# Finding the strain along [100] under uniaxial stress that gives BPO4 (I-4) its desired minimum direct gap

The aim here is to find the strain along [100] under uniaxial stress at which BPO4 (I-4) attains a minimum direct gap of 8.61 eV, to within 0.01 eV. The answer comes from calculations with r2SCAN+D4, run in VASP 6.6.1. Within this study, a crystal can be computed at -0.5, 0, +0.5 and +1 % only.

At 0 %, the starting point, the calculation returns 8.57 eV. The value falls short of the target. Since one point alone gives no direction, a further run follows at -0.5 %, yielding 8.61 eV. With this result inside the tolerance, the search is complete after two runs.